This search uses PBE in VASP to calculate the mean nearest-neighbour distance of 14 crystals that contain tin, one at a time, until one comes to 2.6397 Å within 0.0300 Å.

Here is the mean atomic mass of every candidate, which is known beforehand.

| candidate | mean atomic mass (u) |
|---|---|
| HfSnO4 (R-3m) | 60.2 |
| Si21Ge2Sn (Cmm2) | 35.6 |
| SnBi2SeS2 (Immm) | 113.3 |
| Mg3Cd3Sn2O8 (Pmm2) | 48.5 |
| SnPbO3 (cubic perovskite) | 74.8 |
| SnPb3O (Pm-3m) | 151.3 |
| Cu5AuSn6 (C2/m) | 102.2 |
| CoCu2Sn (Cmcm) | 76.2 |
| SnPb2C (P3m1) | 136.3 |
| MgSnN2 (R3m) | 42.8 |
| MgMnNi4Sn2 (P4/mmm) | 68.9 |
| MgSnSe2 (P4/mmm) | 75.2 |
| Ba3Zr2SnO9 (P4/mmm) | 57.1 |
| BaSnSO2 (P4mm) | 64.0 |

In earlier results for crystals that contain tin, a larger mean nearest-neighbour distance mostly came with a higher mean atomic mass, so the mean atomic mass serves as a guide.

1. First up is MgSnN2, which gives 2.0654 Å.
2. The result is below the target. Moving to a higher mean atomic mass, we try SnBi2SeS2 (113.3 u), which gives 2.9442 Å.
3. Using a linear estimate, a mean atomic mass of about 88.9 u should hit the target. The best match left is CoCu2Sn, with 76.2 u, and its result is 2.5683 Å.
4. Below target. Next is Cu5AuSn6, chosen for its higher mean atomic mass (102.2 u), and it gives 2.6343 Å.

This is the crystal we were looking for, found after four runs.